The question: which of 11 crystals of space group P-4m2 has a mean nearest-neighbour distance of 2.06 Å, within 0.03 Å? The mean nearest-neighbour distance is calculated with PBE in ABINIT 10.8.3, for one candidate at a time. We start from the mean atomic mass, which is known for all candidates:

```json
[
  {"candidate": "TiGeO4", "mean atomic mass (u)": 30.75},
  {"candidate": "Ga2BiAs", "mean atomic mass (u)": 105.84},
  {"candidate": "HfGeO4", "mean atomic mass (u)": 52.52},
  {"candidate": "AlInAs2", "mean atomic mass (u)": 72.91},
  {"candidate": "Hf3SnO8", "mean atomic mass (u)": 65.18},
  {"candidate": "ZrHfO4", "mean atomic mass (u)": 55.62},
  {"candidate": "InBN2", "mean atomic mass (u)": 38.41},
  {"candidate": "Al3GaSb2P2", "mean atomic mass (u)": 57.02},
  {"candidate": "ZrTiO4", "mean atomic mass (u)": 33.85},
  {"candidate": "ZrGeO4", "mean atomic mass (u)": 37.98},
  {"candidate": "ScInCdC2", "mean atomic mass (u)": 59.24}
]
```

Earlier work on crystals of space group P-4m2 helps here. In those crystals, the mean nearest-neighbour distance mostly rises as the mean atomic mass rises. So we pick candidates accordingly.

1. Start with HfGeO4. The calculated mean nearest-neighbour distance is 1.95 Å.
2. Too low. The next candidate should have a higher mean atomic mass. We take ScInCdC2 (59.24 u), which gives 2.37 Å.
3. A straight line through the last two results puts the target at a mean atomic mass of about 54.28 u. Of the candidates left, ZrHfO4 comes nearest, at 55.62 u, and it gave 2.07 Å.

This is the crystal we were looking for.